Question: at which thickness of a film with (001) faces does the minimum direct gap of BaBr2 (Pnma) reach 4.346 eV, within 0.040 eV? We answer it with calculations using PBEsol in GPAW. The available settings are 4.9, 9.9, 14.8 and 19.7 Å. There are no runs at any other setting.

Starting point: 9.9 Å, which gives 4.594 eV.

Too high, and one run alone gives no direction. At 4.9 Å the result is 5.146 eV.

That took us further off. On the other side, at 19.7 Å, the result is 4.255 eV.

The results at 9.9 Å and 19.7 Å bracket the target. We try 14.8 Å, which lies between them: 4.368 eV.

Inside the tolerance. The search finishes after four runs.